We look for the biaxial strain in the (001) plane at which In4SeS3 (P1) has a band gap of 0.67 eV. A difference of 0.02 eV is allowed. The runs use PBE+D3(BJ) in VASP. The choice is limited to -1.5, -0.75, 0, +0.75 and +1.5 %. A run at a setting in between is not possible.

The first setting is 0 %. It gives 0.77 eV. Too high. With only one point, the direction is unclear. A run at -0.75 % gives 0.67 eV. That is within the tolerance, so the search stops here.